Target: a band gap of 1.26 eV, within 0.10 eV. Candidates: 9 crystals that contain tin. Method: PBE in GPAW 26.7.0, one candidate at a time. The crystal structures were relaxed with PBEsol before these calculations.

The mean atomic mass is already known for each candidate:

```
candidate,structure,mean atomic mass (u)
NiCuAgSn,Pm,87.20
LaSn2,Cmmm,125.44
Zn2SnO4,Pbam,44.78
SrTi2SnO6,Fm-3m,39.81
Ca2SnO4,Pbam,37.55
TiGe2SnO6,P4mm,40.78
NiCu2Sn,Amm2,76.12
InAgAuSn,Pmm2,134.59
Zr2SnPbO6,R3m,60.44
```

Earlier results for crystals that contain tin show that those with a higher mean atomic mass mostly have a smaller band gap. This guides the choice. The search begins with SrTi2SnO6, which gives 1.46 eV. Too high. We pick a candidate with a higher mean atomic mass, Zn2SnO4 (44.78 u). The result is 1.28 eV. This is the one that was looked for. The search stops after two runs.